At which pressure does the mean nearest-neighbour distance of ZrTi2VSi4 (Pmmm) reach 2.5378 Å, within 0.0020 Å? To answer this I ran calculations with LDA in the unnamed plane-wave code. As it stands, we can compute results at 0, 3, 6 and 12 GPa and at no other settings.

The starting point was 12 GPa, where the result was 2.5104 Å.

It is known that pressure usually brings the atoms closer together. As the value was too low, the next run used 6 GPa, and the result was 2.5284 Å.

The last two runs, joined by a straight line, suggest about 2.9 GPa. At 3 GPa, the nearest setting available, the result was 2.5390 Å.

As this is within the tolerance, no further runs were needed. The search took three runs in total.